# NaTaN2 (R-3m): finding the pressure that gives a chosen mean nearest-neighbour distance

For NaTaN2 (R-3m), the mean nearest-neighbour distance depends on the pressure. Runs with PBEsol in CP2K 2026.2 are used to find where it equals 2.164 Å, within 0.002 Å. The available runs are limited to 0, 2.5, 5, 7.5 and 10 GPa.

The first run, at 10 GPa, gives 2.159 Å. At this stage the value is too low. Because pressure usually brings the atoms closer together, the search moves to 5 GPa. The result is 2.176 Å.

A linear estimate from the last two runs puts the target near 8.5 GPa. We run at 7.5 GPa, the closest available setting, and obtain 2.167 Å. The search therefore finds no suitable setting. The target of 2.164 Å lies between the results of the adjacent settings 7.5 GPa and 10 GPa. Both lie outside the tolerance. The closer one is 7.5 GPa, which yields 2.167 Å. Interpolating linearly between the two gives about 8.4 GPa.